Finding the biaxial strain in the (100) plane that gives Cd2SeS (Cm) the in-plane stress I want

The question is at which biaxial strain in the (100) plane the in-plane stress of Cd2SeS (Cm) reaches -0.3 GPa, within 0.1 GPa, and PBE calculations in GPAW are used to find it. Runs are only possible at -1, -0.5, +0.5 and +1 %, so the answer has to come from one of those settings.

The search begins at +0.5 %, which gives 0.3 GPa. Because more stretching needs more tensile stress, a result that is too high points toward -1 %. Running that setting gives -0.6 GPa. A linear estimate from the last two results points to roughly -0.50 %. Running at -0.5 %, the nearest setting to that, gives -0.3 GPa. That falls within the tolerance, so no further runs are needed.